Which of 9 crystals of space group P4mm has a Fermi velocity of 3.488 ×10⁵ m/s, within 0.040 ×10⁵ m/s? Calculations with LDA in SIESTA 5.4.2, one candidate at a time, can find out. The structures themselves come from an earlier relaxation with rev-vdW-DF2. For every candidate, the mean atomic mass is known in advance, as follows.

```
candidate  mean atomic mass (u)
Mn2TeSe                      79
AlInPBr                      63
Fe2PBr                       56
Fe2TeSe                      80
InFePBr                      70
MnGeO2                       40
CuSnO2                       54
GaInO2                       54
Fe2SeS                       56
```

Earlier results for crystals of space group P4mm show that those with a higher mean atomic mass mostly have a lower Fermi velocity, which helps guide the choice. The first candidate is InFePBr, and its Fermi velocity comes out as 2.419 ×10⁵ m/s. To bring the value up, a crystal with a lower mean atomic mass is chosen: CuSnO2, at 54 u. It gives 3.014 ×10⁵ m/s. The last two points suggest, along a straight line, a mean atomic mass near 41 u. Among those left, MnGeO2 is closest at 40 u, and its result is 3.491 ×10⁵ m/s. This is the crystal the search was looking for, found after three runs.